Looking for the biaxial strain in the (010) plane that puts the density of AlGa2InSbAs3 (Pmm2) at 5.14 g/cm³ to within 0.01 g/cm³, using MACE-MPA-0 calculations in MACE. The available settings are limited to -4.5, -3, -1.5 and 0 %, and the answer must be sought among these.

Run 1 at 0 % gives 4.95 g/cm³.

With the value too low and knowing that stretching a crystal usually lowers its density, we step over to -3 %. That run gives 5.13 g/cm³. That matches 5.14 g/cm³ within the tolerance. Search finished.